## On the biaxial strain in the (001) plane required for a prescribed density of KLaRu2O6 (P4/mmm)

At which biaxial strain in the (001) plane does the density of KLaRu2O6 (P4/mmm) attain 6.68 g/cm³, within a tolerance of 0.01 g/cm³? This question is addressed by r2SCAN calculations in VASP. Calculations could be carried out only at -2.25, -1.5, -0.75 and 0 %.

The search starts at -0.75 % and returns 6.53 g/cm³. The value obtained so far is too low. Since stretching a crystal usually lowers its density, the next run used -1.5 %, which gave 6.60 g/cm³. From a linear estimate through the last two points, the target is expected near -2.36 %. We therefore run at -2.25 %, the closest available setting, and obtain 6.68 g/cm³. The result agrees with the target of 6.68 g/cm³ within the tolerance, which concludes the search.